We look for the biaxial strain in the (0001) plane that brings the in-plane stress of TlPt2S3 (P-3m1) to 1.640 GPa, with a tolerance of 0.200 GPa, using PBE calculations in VASP 6.6.1. Calculations are possible at -1.5, -0.75, +0.75 and +1.5 %, but not at any setting in between.

The first calculation is made at +0.75 % and gives 0.815 GPa. Our value is too low. It is known that more stretching needs more tensile stress, so the search continues with +1.5 %. This gives 1.599 GPa. As this falls within the tolerance, we stop the search, having made two runs in total.